Finding a target minimum direct gap among crystals of two elements

The aim is to find, among 15 crystals of two elements, one with a minimum direct gap of 6.51 eV (tolerance 0.20 eV). Each candidate is calculated in turn with GLLB-SC in GPAW. The input structures are r2SCAN+D3(BJ)-relaxed. Mean atomic mass is available for all candidates beforehand:

```
candidate	mean atomic mass (u)
PI3 (P6_3)	102.9
H2S (P4_2nm)	11.4
TeI2 (rutile)	127.1
SnBr4 (P2_1/c)	87.7
BeCl2 (Ibam)	26.6
ScCl3 (R-3)	37.8
SbI3 (R-3)	125.6
SnI4 (P-43m)	125.3
SbI3 (P6_3)	125.6
Bi2S3 (R-3m)	102.8
ZrS2 (CdI2 type)	51.8
WS3 (P4/ncc)	70.0
TeI (Aea2)	127.2
CuI (P4/nmm)	95.2
HfS2 (CdI2 type)	80.9
```

In crystals of two elements, the mean atomic mass and minimum direct gap have mostly moved in opposite directions in earlier results: a higher mean atomic mass, a smaller minimum direct gap. That is used to pick the next candidate. Starting with H2S, the minimum direct gap comes out as 7.68 eV. Too high. Moving to a higher mean atomic mass, I ran BeCl2 (mean atomic mass 26.6 u) and got 10.58 eV. Contrary to the rule of thumb, BeCl2 lands further from the target, so more than mean atomic mass matters. Since the value is too high, a higher mean atomic mass is needed. SnBr4, with 87.7 u, gives 4.50 eV. A straight line through the last two results puts the target at a mean atomic mass of about 67.5 u. The closest remaining candidate is WS3 (70.0 u), which gives 1.54 eV. The result for WS3 moved away from the target, against the rule of thumb, so mean atomic mass is not the only factor. Since the value is too low, a lower mean atomic mass is needed. ScCl3, with 37.8 u, gives 6.49 eV. That is close enough to 6.51 eV to be within the tolerance, so this crystal is the one sought.